The question is this. At what biaxial strain in the (0001) plane does the volume per atom of SiC (R3m) reach 10.74 Å³, within 0.03 Å³? We answer it with MACE-MPA-0 calculations in MACE. Calculations can be run at 0, +1, +2 and +3 %, and at no other setting.

A first calculation at 0 % gives 10.56 Å³. So far the value is too low. Since stretching a crystal usually gives it more volume, the search moves to +1 %. The result is 10.75 Å³. This is within the tolerance, so the search ends.